Finding the biaxial strain in the (0001) plane at which VMoS4 (P-6m2) reaches a target density

For VMoS4 (P-6m2), the question was which biaxial strain in the (0001) plane would bring the density to 4.235 g/cm³, within 0.010 g/cm³. Runs with rev-vdW-DF2 in VASP were made to settle it. The available settings were 0, +1, +2 and +3 %, and no calculations were made between or beyond them.

The first run, at 0 %, gave 4.365 g/cm³.
At this stage the value was too high. It is known that stretching a crystal usually lowers its density. The search therefore continued with +1 %, and the result was 4.296 g/cm³.
Treating the last two results as lying on a straight line gave an estimate of about +1.9 %, so the next run was made at +2 %, yielding 4.228 g/cm³.
The value was within the tolerance of the target, which ended the search.